Question: which of 10 crystals of space group P-3m1 reaches an elastic constant C12 of 33.65 GPa, within 4.00 GPa? I compute candidates one by one using PET-OMAD-S in UPET. I start from the volumes per atom of the candidates, which earlier calculations provide:

```
candidate	volume per atom (Å³)
AlIn2N3	11.12
Sn3TeSe2	27.80
Ta3SiGe2	17.26
In2PdSi2	20.09
Ru3Si2	13.70
SrCd2As2	25.03
Zr4Al2CN	16.48
GePb2Se3	25.98
KInBr2	34.96
CuPdSb2	19.54
```

Among crystals of space group P-3m1, a larger volume per atom has mostly gone with a lower elastic constant C12 in earlier results. This guides which candidate I try next. Starting with Sn3TeSe2, I obtain 22.47 GPa. Too low. I pick GePb2Se3, with a smaller volume per atom of 25.98 Å³, and get 25.61 GPa. Drawing a straight line through the last two points, I expect the target at a volume per atom of roughly 21.32 Å³. I pick In2PdSi2 (20.09 Å³) and get 47.37 GPa. A linear estimate places the target at about 23.80 Å³ in volume per atom. Among the remaining crystals, SrCd2As2 (25.03 Å³) is nearest. Its result is 35.02 GPa. It matches the target of 33.65 GPa, and I stop after four runs.